For Al3Ni (R-3m), the question is which thickness of a film with (11-20) faces brings the density of states near the Fermi level to 0.443 states/eV per atom within 0.010 states/eV per atom. Calculations with PBEsol in Quantum ESPRESSO 7.5 were used to find out. It should be said that runs could only be carried out at 4.2, 5.7, 7.1 and 8.5 Å, and no intermediate settings were considered.

I started at 7.1 Å, which gives 0.486 states/eV per atom. The result is too high, and a second point is needed to know which way to go. At 4.2 Å the value is 0.650 states/eV per atom. The change was in the wrong direction, so the next setting was 8.5 Å, on the other side. The result is 0.440 states/eV per atom. The result is within the tolerance of the target, so the search finished after three runs.